## Adjusting biaxial strain in the (001) plane to set the density of Hf2NbVC4 (Pmmm)

For Hf2NbVC4 (Pmmm), the biaxial strain in the (001) plane giving a density of 10.076 g/cm³, within 0.020 g/cm³, was sought. The runs used MACE-MPA-0 in MACE. Runs were available for -3, -2, -1 and 0 %, and only for these.

The search began at −3 %, which gave 10.373 g/cm³.

The result up to this point was too high, and stretching a crystal usually lowers its density. The search accordingly moved to −1 %, where the value was 10.087 g/cm³. This was within the tolerance, and the search ended after two runs.